**Pressure that gives Sn (diamond) the wanted maximum zone-centre phonon frequency without LO shift**

Calculations with LDA in VASP are used to find a suitable pressure for Sn (diamond). The target is a maximum zone-centre phonon frequency without LO shift of 195.43 cm⁻¹. The tolerance is 1.00 cm⁻¹. Calculations are restricted to the settings 0, 1.5, 3 and 6 GPa.

The starting setting is 0 GPa. The calculated value there is 186.59 cm⁻¹.

The first run used the setting at one end of the range, and its value is too low. Only settings on one side of it remain. The next run uses 1.5 GPa. It gives 195.32 cm⁻¹. The run at 1.5 GPa gives 195.32 cm⁻¹. This meets the target of 195.43 cm⁻¹. The search took two runs.